### Reaching a target transverse strain in Ga3AsP2 (Imm2) by adjusting the strain along [001] under uniaxial stress

The question is at which strain along [001] under uniaxial stress the transverse strain of Ga3AsP2 (Imm2) reaches -0.467 %, within 0.070 %. Calculations with PBE in VASP are used to answer it. No settings other than -2.4, -1.2, +1.2 and +2.4 % can be run.

At +2.4 %, the first calculation gives -0.672 %. So far the value is too low. The relevant fact is that a crystal that is stretched in one direction usually shrinks across it. Accordingly, +1.2 % is tried next. Its result is -0.341 %. No available setting meets the target of -0.467 %. The results for +1.2 % and +2.4 % lie on either side of it. +1.2 % comes closest, at -0.341 %. Linear interpolation places the target near +1.7 %.